Which of 12 films with (110) faces reaches a density of states near the Fermi level of 0.36 states/eV per atom, within 0.03 states/eV per atom? To answer this, I computed the density of states near the Fermi level of one candidate at a time with r2SCAN in VASP.

The mean nearest-neighbour distance of every candidate is known from earlier calculations and is given in the following table.

```
candidate        crystal structure                    film  mean nearest-neighbour distance (Å)
NiRu2Si2Ge(110)             P4/mmm                   8.4 Å                               2.4413
TaO2(110)                 I4_1/amd                   5.7 Å                               1.9118
LaB6(110)                    Pm-3m                   8.8 Å                               1.8699
HfNbC2(110)                 P4/mmm                   4.5 Å                               2.1875
Ti2AlCu(110)                  Pmmm                   9.2 Å                               2.6527
MgGaNi2(110)               Heusler                   6.2 Å                               2.4578
TiTaRu2(110)                P4/mmm                   4.3 Å                               2.5597
YHg(110)                 CsCl type                  13.0 Å                               3.1689
SrCd(110)                CsCl type                  16.9 Å                               3.4289
Nb2PtRu(110)                P4/mmm                   8.1 Å                               2.6658
NiPtSi2(110)                  P4mm                   6.9 Å                               2.3499
Ga3In2N5(110)                    –  8 Å, In at the surface                               2.0847
```

Within films with (110) faces, earlier calculations show that the density of states near the Fermi level mostly rises together with the mean nearest-neighbour distance, such that a larger mean nearest-neighbour distance means a higher density of states near the Fermi level. The search followed this trend.

The first candidate was Ti2AlCu(110), for which I obtained a density of states near the Fermi level of 1.02 states/eV per atom.

This is too high, so I turned to a crystal with a smaller mean nearest-neighbour distance: LaB6(110), whose mean nearest-neighbour distance is 1.8699 Å. It gave 0.29 states/eV per atom.

A linear estimate from the last two results places the target near a mean nearest-neighbour distance of 1.9450 Å. The nearest remaining candidate is TaO2(110), with 1.9118 Å, which gave 0.36 states/eV per atom.

The crystal thus meets the criterion, and the search was complete after three runs.